Calculations with r2SCAN in the unnamed plane-wave code are used to find the biaxial strain in the (001) plane at which the volume per atom of V2Al (P4_2/mnm) equals 13.49 Å³ within 0.04 Å³. Runs are restricted to -3.6, -2.4, -1.2 and 0 %, and the search is confined to these settings.

The search begins at 0 %, with a result of 13.77 Å³. It is known that stretching a crystal usually gives it more volume. Because the current value is too high, the next run used -1.2 % and obtained 13.57 Å³. Still short of the target in the right direction, the search continues at -2.4 %. It gives 13.38 Å³. No setting reaches the target. The neighbouring settings -2.4 % and -1.2 % bracket 13.49 Å³, but neither result is within the tolerance. The closer one is -1.2 %, at 13.57 Å³, and a straight line between the two results would reach the target at about -1.7 %.